## Matching a target band gap within crystals that contain lead

Using HSE06@PBE in GPAW 26.7.0, the band gap was computed candidate by candidate to find, among 12 crystals that contain lead, one at 2.286 eV within 0.200 eV. All calculations used structures previously relaxed with r2SCAN. The table below gives the known mean atomic mass of each candidate.

| candidate | structure | mean atomic mass (u) |
|---|---|---|
| RbPbBr3 | Pnma | 106.48 |
| Pb2SeS | C2/m | 131.36 |
| Au2PbO4 | I4_1/a | 95.02 |
| SnPbB2O6 | R-3 | 44.35 |
| PbF2 | P4_12_12 | 81.73 |
| Pb2SeS | P4/nmm | 131.36 |
| Pb4SeS3 | C2/m | 125.49 |
| Al2SnPbO6 | I-42m | 47.59 |
| Cs4CdPb3Br12 | Im-3m | 111.22 |
| Ba4Sn5PbO15 | P4/mmm | 63.60 |
| GePbSb2TeSe4 | Cm | 107.43 |
| CsPbICl2 | P4/mmm | 107.58 |

Earlier results for crystals that contain lead showed that those with a higher mean atomic mass mostly had a smaller band gap. This trend guided the choice of candidates.

We began with RbPbBr3, which gave 3.582 eV.

This result was too high, so a crystal with a higher mean atomic mass was taken next: Pb2SeS (P4/nmm), with 131.36 u, gave 0.697 eV.

A linear estimate based on the last two results gave a mean atomic mass of about 117.66 u. The candidate Cs4CdPb3Br12, with 111.22 u, was closest and resulted in 2.175 eV.

This crystal was therefore identified as the one sought, and the search ended after three runs.